Locating a prescribed volume per atom among crystals of space group P-1

Which of 12 crystals of space group P-1 has a volume per atom of 22.7 Å³, to within 0.9 Å³? To answer this, candidates are calculated one after another with PBE, using VASP 6.6.1.

The mean atomic mass of each candidate is already known and is listed in the following table.

```
candidate  mean atomic mass (u)
Be2Se                     32.33
NaP3                      28.98
B2C                       11.21
Zr4TiC5                   47.28
Sr4GeN4                   53.24
Tm2GeF2                   89.70
Al                        26.98
ScIn4                    100.85
Cd2S                      85.63
SnSe2                     92.22
I                        126.90
YAuC2N2                   56.32
```

Among crystals of space group P-1, earlier results indicate that a higher mean atomic mass mostly goes with a larger volume per atom. The selection of candidates is guided accordingly. The first candidate is ScIn4, whose volume per atom comes out as 24.7 Å³. As the value is too high, the search moved to a lower mean atomic mass, taking SnSe2 (92.22 u). The outcome was 33.9 Å³. For SnSe2, the rule of thumb did not hold: the result moved away from the target. Evidently more than the mean atomic mass is involved, and the search proceeds. As the value is too high, the search moved to a lower mean atomic mass, taking YAuC2N2 (56.32 u). The outcome was 16.1 Å³. The result lies below the target. Accordingly, Cd2S was selected, whose mean atomic mass of 85.63 u is higher. Its calculation yielded 22.7 Å³. This crystal is therefore the one sought, and the search is concluded after four runs.